## Sn2AsBr (Amm2): pressure for a specified density

At which pressure does Sn2AsBr (Amm2) have a density of 5.67 g/cm³, within 0.02 g/cm³? This is determined with rVV10 calculations in Quantum ESPRESSO. Runs are possible only at 0, 0.5, 1, 1.5 and 2 GPa.

Run 1 is at 0 GPa: 5.57 g/cm³. Pressure raises the density. As the value is too low, 1 GPa is the next setting to try. It gives 5.75 g/cm³. A linear estimate from the last two runs puts the target at about 0.56 GPa. The run at 0.5 GPa, the closest setting, gives 5.67 g/cm³. This is close enough to 5.67 g/cm³. The search is complete.